# Search over biaxial strain in the (111) plane for the Fermi velocity of Cs (bcc)

Goal: find the biaxial strain in the (111) plane at which Cs (bcc) has a Fermi velocity of 5.45 ×10⁵ m/s, within 0.01 ×10⁵ m/s. We use PBEsol calculations in VASP. Values are available at -3, -1.5, 0, +1.5 and +3 %. Other settings have no entries.

We start at 0 %. This gives 5.36 ×10⁵ m/s.

The result is below the target. A second run at +3 % shows the direction. It gives 5.45 ×10⁵ m/s. The target is met at +3 %, with 5.45 ×10⁵ m/s, after two runs.